The aim was to find which of 10 crystals of space group Imm2 had a maximum zone-centre phonon frequency without LO shift of 512 cm⁻¹, within 20 cm⁻¹. The maximum zone-centre phonon frequency without LO shift was calculated for one candidate at a time with r2SCAN in the unnamed plane-wave code. Each candidate's volume per atom, as obtained in earlier calculations, is given in the following table.

```
candidate   volume per atom (Å³)
Sr2Ca2Sb2O                  28.4
VWN2                         9.4
ZnHg2Te3                    33.0
Ga2In3N5                    13.8
Ga2InP3                     22.0
TaNbSb2                     21.2
MgCdHg3S5                   25.2
AuSi2P3                     19.1
Ga2Se2S                     24.3
BaSrPb2O6                   15.3
```

Earlier data on crystals of space group Imm2 linked a larger volume per atom with a lower maximum zone-centre phonon frequency without LO shift in most cases. This relation, limited to crystals of space group Imm2, directed the search.

Candidate 1, ZnHg2Te3, gave a maximum zone-centre phonon frequency without LO shift of 170 cm⁻¹. Since the value fell short of the target, AuSi2P3 was chosen for its smaller volume per atom of 19.1 Å³. Its result was 524 cm⁻¹. This crystal met the target, so the search stopped here.